At what share of In replaced by Al does the density of InP (zinc blende) come to 4.598 g/cm³, within 0.100 g/cm³? Calculations with GFN1-xTB in tblite 0.8.0 will settle this. It is worth stating the constraint explicitly: the only settings available for runs are 0, 50, 75 and 100 %.

The first run, at 50 %, gives 3.560 g/cm³.

We are too low, but one run does not show which direction raises the value. A second run at 0 % gives 4.538 g/cm³. This result is within the tolerance, so the search is finished.